Tuning the mean nearest-neighbour distance of InSe (P-6m2) by biaxial strain in the (0001) plane

Runs with r2SCAN+D3(BJ) in VASP 6.6.1 search for the biaxial strain in the (0001) plane that brings the mean nearest-neighbour distance of InSe (P-6m2) to 2.633 Å, within 0.002 Å. The available settings are -1.2, 0, +1.2 and +2.4 %, and nothing in between can be run.

Run one: 0 %, giving 2.645 Å.

Current value: too high. It is known that stretching a crystal usually moves its atoms apart. Accordingly, -1.2 % comes next and gives 2.633 Å. Here the search ends, since the result is within the tolerance.